Locating a target minimum direct gap within crystals that contain bismuth

Among 10 crystals that contain bismuth, a crystal with a minimum direct gap of 2.52 eV (tolerance 0.10 eV) is sought. Each candidate is calculated separately with PBE in VASP.

The candidates and their mean nearest-neighbour distance, as obtained in earlier calculations:

| candidate | mean nearest-neighbour distance (Å) |
|---|---|
| Ca4BiPO (I4mm) | 2.602 |
| ScPb2BiO6 (Imm2) | 2.132 |
| Cu3BiS3 (P2_12_12_1) | 2.314 |
| NaBiTeSe (R3m) | 3.053 |
| La2AlBiO6 (R-3) | 2.084 |
| LiTi2BiO6 (Pmm2) | 1.918 |
| BiVO4 (I4_1/a) | 1.859 |
| NaBiO2 (P6_3/mmc) | 2.218 |
| BiF3 (Pnma) | 2.324 |
| Al5Bi2Sb3 (R3m) | 2.719 |

The choice is guided by earlier results for crystals that contain bismuth: in these, the minimum direct gap is mostly smaller where the mean nearest-neighbour distance is larger.

Starting with ScPb2BiO6, the calculation yields a minimum direct gap of 1.53 eV. To raise the result, LiTi2BiO6 is chosen, whose mean nearest-neighbour distance is smaller (1.918 Å). Its value is 3.12 eV. Linear estimate: target at mean nearest-neighbour distance ≈ 1.999 Å. Nearest remaining candidate: La2AlBiO6, mean nearest-neighbour distance 2.084 Å. Result: 2.36 eV. Search terminated without result. From the results so far and the search rule, the sought crystal should have a mean nearest-neighbour distance between 1.918 Å and 2.084 Å. None of the untried candidates falls in this interval. Closest value obtained: 2.36 eV, for La2AlBiO6.